### Screening crystals of space group Amm2 for a prescribed mean nearest-neighbour distance

The question to be answered is which of 13 crystals of space group Amm2 has a mean nearest-neighbour distance of 2.4258 Å, within 0.0200 Å. The mean nearest-neighbour distance is calculated for one candidate at a time with SevenNet-l3i5 in SevenNet 0.13.0. The search is guided by the mean atomic mass, which is known for each candidate and given in the table below.

| candidate | mean atomic mass (u) |
|---|---|
| KZr2AlO6 | 34.5 |
| AlFe3Ni3Sb | 61.5 |
| Sr2ZrSnO6 | 48.1 |
| CoWSi | 90.3 |
| Nb2WCN2 | 68.3 |
| Zr3TiO8 | 37.5 |
| V3Rh5 | 83.4 |
| Ba3Ti2SnO9 | 51.4 |
| Al4SbAs3 | 56.8 |
| Ni4Pt2Si3 | 78.8 |
| YBi3Se2O4 | 93.8 |
| ZrHfSn2Pb4O12 | 76.4 |
| Al4As3N | 43.3 |

Earlier results for crystals of space group Amm2 show that those with a higher mean atomic mass mostly have a larger mean nearest-neighbour distance. This is used to guide the choice of the next candidate.

The first candidate chosen is Nb2WCN2. Its mean nearest-neighbour distance is calculated as 2.2058 Å. The value lies below the target. A candidate with a higher mean atomic mass is therefore needed, and CoWSi, with 90.3 u, is calculated, giving 2.4272 Å. The search is concluded here, as this crystal gives the required value.